In6Sb5As (P3m1): finding the biaxial strain in the (0001) plane that gives a chosen density

At what biaxial strain in the (0001) plane does the density of In6Sb5As (P3m1) reach 5.43 g/cm³, within 0.01 g/cm³? Calculations with PBEsol in VASP 6.6.1 answer this question. The available runs are limited to 0, +1, +2 and +3 %.

A first calculation at 0 % gives 5.66 g/cm³. The current value is too high. Since stretching a crystal usually lowers its density, the setting should move accordingly. The next run uses +1 %. Its value is 5.58 g/cm³.

A linear estimate from the last two runs puts the target near +2.9 %. We run at +3 %, the closest available setting, and obtain 5.43 g/cm³. This lies within the tolerance. The search ends here.

The complete sequence of runs is given in the table that follows. Each row corresponds to one run, in chronological order.

```
strain (%)	density (g/cm³)
0	5.66
1	5.58
3	5.43
```